**Searching crystals of 5 elements for a given shear modulus**

Which of 8 crystals of 5 elements has a shear modulus of 78.82 GPa, to within 3.00 GPa? The shear modulus is calculated with LDA in SIESTA, one candidate at a time.

Earlier calculations give the formation energy of each candidate, as listed below.

| candidate | structure | formation energy (eV/atom) |
|---|---|---|
| BaSrScTaO6 | F-43m | -3.728 |
| Mg3CdTe2SeS | Pmm2 | -0.922 |
| Mg2ZnHgTe3S | Pmm2 | -0.617 |
| LiTaNbAgO6 | R3 | -2.660 |
| NaLiTaNbO6 | R3 | -3.014 |
| CdCuAgGeTe4 | I-4 | -0.010 |
| AlCdAgHgTe4 | I-4 | -0.228 |
| ScNbSiGeO8 | I-4m2 | -2.981 |

Among crystals of 5 elements, a higher formation energy has mostly gone with a lower shear modulus in earlier results. The search uses this as a guide, within crystals of 5 elements.

1. The search starts with CdCuAgGeTe4, whose shear modulus comes out at 16.84 GPa.
2. Since the value is too low, LiTaNbAgO6 is chosen for its lower formation energy of -2.660 eV/atom. Its result is 65.99 GPa.
3. A straight line through the last two results puts the target at a formation energy of about -3.352 eV/atom. Of those left, NaLiTaNbO6 comes nearest (-3.014 eV/atom) and gives 78.78 GPa.

This is the crystal that was looked for, so the search ends here.